**A band gap to order: picking from crystals that contain indium**

The search covers 9 crystals that contain indium, looking for one with a band gap of 0.424 eV, within 0.070 eV. Each candidate is calculated separately with LDA in GPAW 26.7.0. The atomic positions and cell shapes were taken from r2SCAN relaxations done beforehand. What is known in advance is the mean atomic mass of each candidate, given in the following table.

| candidate | structure | mean atomic mass (u) |
|---|---|---|
| InAg3 | Cu3Au type | 109.61 |
| AlIn3As2P2 | Cmm2 | 72.90 |
| In2AuSn2Sb | R3m | 130.97 |
| Ga3InAs4 | Amm2 | 77.96 |
| AlGa6InN8 | Cm | 42.01 |
| K3InF6 | Fm-3m | 34.61 |
| AlGaIn3AsP4 | Cm | 64.00 |
| AlGa2InSb3P | Pm | 84.69 |
| Al5InP6 | Cm | 36.30 |

A pattern from earlier results for crystals that contain indium helps here: those whose mean atomic mass is higher mostly have a band gap that is smaller.

The search starts with InAg3, whose band gap turns out to be 0.000 eV.

The value falls short, which calls for a lower mean atomic mass. Next comes AlGa2InSb3P, with 84.69 u, and it yields 0.000 eV.

The value is below the target, so the next choice is Ga3InAs4, with a lower mean atomic mass of 77.96 u, and it gives 0.000 eV.

The result lies below the target. We move to a crystal with a lower mean atomic mass, AlIn3As2P2 (72.90 u), and get 0.453 eV.

That matches the target of 0.424 eV within the tolerance, so the search ends with this crystal.